Target: a longitudinal speed of sound of 6.65 km/s within 0.09 km/s, among 16 crystals that contain antimony. Each candidate is calculated in turn with SevenNet-0 in SevenNet 0.13.0. Each candidate's mean nearest-neighbour distance is already known from earlier calculations:

| candidate | mean nearest-neighbour distance (Å) |
|---|---|
| Ga4InSb4P (Cm) | 2.59 |
| AlGa2Sb3 (P3m1) | 2.69 |
| Ga2In2SbP3 (Cm) | 2.50 |
| TiNi2Sb (P6_3/mmc) | 2.51 |
| K2Na3CuSb2 (R3m) | 3.00 |
| Al4SbAs2P (P3m1) | 2.46 |
| AlGaInSb3 (Cm) | 2.72 |
| AlGaSbP (Pm) | 2.47 |
| Ga3InSb4 (Amm2) | 2.72 |
| In2SbP (P3m1) | 2.65 |
| In6SbAs4P (Cm) | 2.65 |
| GaIn2Sb3 (Cc) | 2.76 |
| Al5InSbAs4P (Cm) | 2.47 |
| In2SbP (P4/mmm) | 2.92 |
| In6Sb2AsP3 (Cm) | 2.63 |
| MgSb2O6 (P-42_1m) | 1.96 |

For crystals that contain antimony, earlier results link a larger mean nearest-neighbour distance mostly to a lower longitudinal speed of sound. The choice of candidates follows this. For TiNi2Sb, the first candidate, longitudinal speed of sound is 4.57 km/s. Below the target, so a smaller mean nearest-neighbour distance is tried next. MgSb2O6, at 1.96 Å, gives 6.62 km/s. Match found after two runs: this crystal meets 6.65 km/s within tolerance.